Among 11 crystals of space group P4/mmm, the search is for a crystal with a linear thermal expansion coefficient at 300 K of 16.8 ×10⁻⁶/K, allowing 0.4 ×10⁻⁶/K. Each candidate's linear thermal expansion coefficient at 300 K is computed in turn with PET-OMAD-S in UPET.

For each candidate, the Debye temperature is already known from previous calculations:

```json
[
  {"candidate": "CuIr", "elastic Debye temperature (K)": 318},
  {"candidate": "ScZrN2", "elastic Debye temperature (K)": 775},
  {"candidate": "ScHfN2", "elastic Debye temperature (K)": 638},
  {"candidate": "Y2SeS", "elastic Debye temperature (K)": 296},
  {"candidate": "ScAl2In", "elastic Debye temperature (K)": 392},
  {"candidate": "HfTa3C4", "elastic Debye temperature (K)": 498},
  {"candidate": "Zr2CN", "elastic Debye temperature (K)": 665},
  {"candidate": "TiRu6Mo", "elastic Debye temperature (K)": 452},
  {"candidate": "ScTiN2", "elastic Debye temperature (K)": 905},
  {"candidate": "MgZnO2", "elastic Debye temperature (K)": 679},
  {"candidate": "NaAgCl2", "elastic Debye temperature (K)": 224}
]
```

Among crystals of space group P4/mmm, previous calculations indicate that a higher Debye temperature usually goes with a smaller linear thermal expansion coefficient at 300 K. This trend informs which candidate to examine next.

For ScTiN2, the first crystal examined, the result is 6.6 ×10⁻⁶/K. The result falls short of the target, and the search turns to a lower Debye temperature. The choice is ScHfN2, at 638 K, which yields 6.6 ×10⁻⁶/K. Since the value is too low, the next candidate should have a lower Debye temperature. ScAl2In, with 392 K, gives 17.1 ×10⁻⁶/K. This crystal fulfils the requirement, and no further candidates need to be examined.